At which biaxial strain in the (001) plane does ScTaPb2O6 (Pmm2) have a minimum direct gap of 2.58 eV? A deviation of up to 0.01 eV is accepted. The search uses PBEsol calculations run in VASP. Calculations can be performed at -2, -1, 0, +1 and +2 % and at no other setting.

At -1 %, the first run gives 2.56 eV.

The value falls short of the target. One result does not fix the direction. A second run at -2 % yields 2.58 eV.

The condition is fulfilled. No further runs are needed.